### Search over pressure for the target band gap of WS2 (P6_3/mmc)

The question is which pressure gives WS2 (P6_3/mmc) a band gap of 0.68 eV, within 0.01 eV. It was answered by calculations with LDA (VWN) in FLEUR. Be aware that the structures were not relaxed with the same method. The relaxation was done earlier with PBE+D3(BJ). Calculations are available only at the following settings: 0, 1, 2 and 3 GPa.

A first calculation at 0 GPa yields 0.80 eV.

The first run sat at one end of the available settings and its value came out too high. That leaves only the settings on one side, so the next run uses 2 GPa, which gives 0.68 eV.

The search is finished: the result lies within the tolerance, reached in two runs.